The aim is to find, among 11 crystals that contain tin, one with a density of 5.68 g/cm³ (tolerance 0.10 g/cm³). Each candidate is calculated in turn with PBE in CP2K 2026.2. Mean atomic mass is available for all candidates beforehand:

| candidate | mean atomic mass (u) |
|---|---|
| Zr2HfSnO8 (P-1) | 50.64 |
| Si2SnC (R3m) | 46.72 |
| Ba6SnPbO2 (Fm-3m) | 118.19 |
| CaSnSeO2 (Amm2) | 53.95 |
| SiSn2Pb7 (R3m) | 171.59 |
| Si4Ge5Sn (I-4m2) | 59.42 |
| SrZrSnPbO6 (I-4) | 60.07 |
| Sn2TeS3 (C2) | 76.87 |
| TiSnO3 (cubic perovskite) | 42.91 |
| Au5PdSn2 (Pmm2) | 166.09 |
| Si11Sn (Cm) | 35.64 |

Among crystals that contain tin, a higher mean atomic mass has mostly gone with a higher density in earlier results, so the search uses that.

Starting with Si4Ge5Sn, the density comes out as 4.20 g/cm³. That is below target. Next is Sn2TeS3, with a higher mean atomic mass of 76.87 u. Result: 3.78 g/cm³. Sn2TeS3 goes the wrong way relative to the trend. Mean atomic mass alone does not decide the outcome. Since the value is too low, a higher mean atomic mass is needed. Au5PdSn2, with 166.09 u, gives 14.40 g/cm³. Since the value is too high, a lower mean atomic mass is needed. Ba6SnPbO2, with 118.19 u, gives 5.67 g/cm³. That is close enough to 5.68 g/cm³ to be within the tolerance, so this crystal is the one sought.